The minimum direct gap of MgCdSeS (P3m1) is to be brought to 1.95 eV, within 0.02 eV, by adjusting the pressure. Each run is an AM05 calculation in SIESTA. Calculations are available at the following settings only: 0, 1.5, 3 and 6 GPa.

Starting at 6 GPa, one obtains 2.10 eV. At the extreme setting used first, the value was too high. This leaves only the settings on one side to be tried. The run at 1.5 GPa gives 1.88 eV.

Linear estimation from the last two runs suggests 2.9 GPa. Taking the nearest available setting, 3 GPa, one obtains 1.96 eV. The result meets the target within the tolerance, and the search stops here, after three runs.